Which biaxial strain in the (001) plane brings the strain normal to the plane of HfTi4C2N3 (Imm2) to 1.13 %, within 0.10 %, can be answered with PET-OMat-S calculations in UPET 0.3.1, and that is what was done here. Runs are only possible at -2, -1, +1 and +2 %, so the answer has to come from one of those settings.

The first run, at +1 %, gives −0.57 %. The value so far is too low, and since a crystal that is stretched in a plane usually gets thinner across it, the next setting to try is −1 %, which gives 0.59 %.

From a straight line through the last two runs, the target should be met at around −1.9 %. The closest setting is −2 %, and it gives 1.20 %. That meets the target within the tolerance, so we can stop here.

The table below lists every run from the steps above, in the order they were carried out.

| strain (%) | normal strain (%) |
|---|---|
| 1 | −0.57 |
| −1 | 0.59 |
| −2 | 1.20 |